Using MACE-MPA-0 in MACE, we look for the strain along [001] under uniaxial stress at which LaNbPb2O6 (Pmm2) has a volume per atom of 18.24 Å³, give or take 0.02 Å³. Calculations are available only at the following settings: -3, -2, -1 and 0 %.

The search begins with a run at -3 %, which gives 17.92 Å³. The current value is too low. Since stretching a crystal usually gives it more volume, the next setting has to lie on the side that corrects this, which is -1 %. It gives 18.13 Å³.

Fitting a straight line to the last two runs places the target at about 0.0 %. We take 0 %, the nearest available setting, which yields 18.23 Å³. That is close enough to 18.24 Å³ to fall within the tolerance, and the search stops after three runs.

The following table gives each run from the steps above, in the order in which they were made.

```
strain (%),volume per atom (Å³)
-3,17.92
-1,18.13
0,18.23
```